Which of 9 crystals of four elements gives a volume per atom of 18.8 Å³? We accept results within 0.7 Å³. Calculations use PBEsol in VASP, one candidate at a time. Known values of mean atomic mass for the candidates:

| candidate | structure | mean atomic mass (u) |
|---|---|---|
| Ca3Sc2HfO9 | P-3m1 | 35.5 |
| TaNbW2S8 | Cmm2 | 74.8 |
| Fe3Co3Pb2C2 | P-4m2 | 78.3 |
| Al3Ga2CuO8 | Cm | 29.4 |
| Tl2AgBiCl6 | Fm-3m | 93.8 |
| AlAuHg2S4 | I-42m | 94.2 |
| Y2AlRuO6 | P4/mmm | 40.2 |
| CsSnI2Cl | P4/mmm | 108.2 |
| KZr2BiO6 | Amm2 | 52.7 |

We pick candidates using earlier results for crystals of four elements. In that group, mean atomic masses and volumes per atom mostly rise together. The first candidate is KZr2BiO6. Its volume per atom comes out as 14.3 Å³. Below target. The next choice is TaNbW2S8, with a higher mean atomic mass of 74.8 u. Its result is 19.2 Å³. This crystal matches the target within the tolerance. The search is done.